The task is to find the biaxial strain in the (0001) plane that gives Al2Ga3InN6 (P3m1) a minimum direct gap of 0.888 eV within 0.010 eV. Each run is a PBEsol calculation in GPAW 26.7.0. All geometries come from an earlier relaxation with PBE. Calculations can only be done at -2.4, -1.2, 0, +1.2 and +2.4 %.

At +1.2 %, the first calculation gives 0.926 eV. Too high, and one result says nothing about the direction. The next run, at +2.4 %, gives 0.946 eV.

From the last two runs, a linear estimate lands at about -1.1 %. At -1.2 %, the closest setting available, the result is 0.827 eV. The target is bracketed by -1.2 % and +1.2 %. A run at 0 %, in between, gives 0.887 eV. With this result inside the tolerance, the search is complete after four runs.